In this exercise we ask at which share of Ga replaced by In the lattice parameter b of Ga6As5P (Cm) reaches 12.263 Å, within 0.050 Å. We answer the question with SevenNet-0 calculations in SevenNet. Keep in mind that runs are available only at 0, 16.7, 50, 83.3 and 100 %, so the answer has to be one of these values.

We begin with a run at 100 %, which gives 13.033 Å.

Since the first run already sat at an end of the range and came out too high, the search can only move the other way. 83.3 % gives 12.895 Å.

Fitting a straight line through the last two runs, we expect the target at about 7 %, so the next run is at 0 %, the nearest possible setting. It gives 12.104 Å.

The linear estimate based on the last two runs is about 17 %. Since 16.7 % is the nearest setting we have, we run there and find 12.263 Å.

This lies within the tolerance of the target, so the search ends here.